For a set of 11 crystals that contain phosphorus, a candidate with a volume per atom of 17.2 Å³, within 0.5 Å³, was sought. The calculations were performed with the unnamed code and PBE, one candidate at a time. For each candidate, the mean atomic mass is already known and is given in the table below.

| candidate | structure | mean atomic mass (u) |
|---|---|---|
| Ga4PN3 | P-43m | 44.0 |
| GaAlP2 | Pmn2_1 | 39.7 |
| Cd4Cu4AsP3 | P-43m | 72.6 |
| AlGa3Sb2P2 | Cm | 67.7 |
| AlGa3B2P6 | Cm | 37.0 |
| In6AsP5 | C222 | 76.6 |
| GaInSbP | P3m1 | 84.3 |
| CsRbP2H4O8 | Pm | 25.8 |
| AlIn5P3N3 | P31m | 61.3 |
| Mn2AlP | P2_1 | 42.0 |
| AlIn2As2P | Imm2 | 72.9 |

Candidates were selected with the help of earlier results for crystals that contain phosphorus, which show that a higher mean atomic mass mostly coincides with a larger volume per atom.

The first candidate was AlGa3Sb2P2, for which a volume per atom of 25.1 Å³ was obtained. The value being above the target, the next candidate was GaAlP2, which has a lower mean atomic mass (39.7 u). It gave 20.9 Å³. A crystal with a lower mean atomic mass was required, since the result was too high. For CsRbP2H4O8, with 25.8 u, the calculation yielded 14.9 Å³. A straight line through the last two results put the target at a mean atomic mass of about 31.1 u. Of the candidates left, AlGa3B2P6 came nearest, at 37.0 u, and gave 17.5 Å³. This crystal matches the target of 17.2 Å³ within the tolerance and was accordingly taken as the result of the search.